Which biaxial strain in the (0001) plane gives ScZnAlO4 (R3m) a volume per atom of 11.007 Å³, within 0.020 Å³? We answer this with PET-OMAD-S calculations in UPET. Here the calculation accepts only a few settings, namely -1, 0, +1 and +2 %.

A first calculation at 0 % gives 10.766 Å³.

The last value is too low, and stretching a crystal usually gives it more volume. So we step to +2 %, where the calculation returns 11.003 Å³. This result meets the target within the tolerance, and the search ends.